This search runs through 8 crystals that contain selenium, one PBE+D3(BJ) calculation in GPAW 26.7.0 at a time, until a longitudinal speed of sound of 4.314 km/s, within 0.040 km/s, turns up. From earlier calculations, the mean nearest-neighbour distance of each candidate is known. The values are as follows.

```
candidate    structure  mean nearest-neighbour distance (Å)
ZnSe         rock salt                                 2.64
InSe         rock salt                                 2.92
CdSe          wurtzite                                 2.64
RuSe2             Pa-3                                 2.47
PtSe2        CdI2 type                                 2.53
NaAgSe          P4/nmm                                 2.82
ZnSe       zinc blende                                 2.45
ZnSe2             Pa-3                                 2.46
```

In earlier results for crystals that contain selenium, candidates whose mean nearest-neighbour distance is larger mostly have a longitudinal speed of sound that is lower. This guides which one the search tries.

1. First up is CdSe, yielding 3.506 km/s.
2. Since the value lies below the target, we choose ZnSe2 for its smaller mean nearest-neighbour distance, 2.46 Å. Its result is 4.252 km/s.
3. A linear estimate from the last two results points to a mean nearest-neighbour distance near 2.45 Å. The closest candidate left is ZnSe (zinc blende), at 2.45 Å, which yields 4.363 km/s.

For a crystal that meets the target of 4.314 km/s, the results and the search rule call for a mean nearest-neighbour distance from 2.45 Å to 2.46 Å. That is where the search stops, because no untried candidate falls in the range. The closest value so far, 4.363 km/s, belongs to ZnSe (zinc blende).